Search for the biaxial strain in the (100) plane at which TaNbAl2O8 (Cm) reaches a given density

For TaNbAl2O8 (Cm), the biaxial strain in the (100) plane is varied until the density comes to 5.44 g/cm³ within 0.01 g/cm³. Runs use SevenNet with SevenNet-0+D3(BJ). Runs are possible only at -3, -2, -1 and 0 %.

The search starts at 0 % with a result of 5.27 g/cm³. The current value is too low. Since stretching a crystal usually lowers its density, the next run uses -2 %, which gives 5.38 g/cm³. The last two runs give a linear estimate of about -3.1 %, so the next run is at -3 %, the nearest available setting. It gives 5.44 g/cm³. The run at -3 % gives 5.44 g/cm³, which meets the target of 5.44 g/cm³. The search took three runs.